Tuning the density of MnCoSb2As2 (Pm) by pressure

Using PBE in VASP, I searched for the pressure at which MnCoSb2As2 (Pm) has a density of 8.647 g/cm³, within 0.060 g/cm³. Calculations are possible at 0, 4, 8, 12 and 16 GPa only, and at no other setting.

At 0 GPa, the first run gives 7.475 g/cm³.

The current value is too low. From physics, pressure raises the density. The next setting is therefore 4 GPa, and there the value is 7.993 g/cm³.

The linear estimate from the last two runs is about 9.1 GPa. I used 8 GPa, the nearest setting available, and it gives 8.243 g/cm³.

Taking the last two runs and joining them by a straight line gives about 14.5 GPa for the target. Running 16 GPa, the closest available, gives 8.670 g/cm³.

The result meets the target of 8.647 g/cm³ within the tolerance, so the search ends after four runs.

The runs described above are listed below in chronological order.

```
pressure (GPa)  density (g/cm³)
0                         7.475
4                         7.993
8                         8.243
16                        8.670
```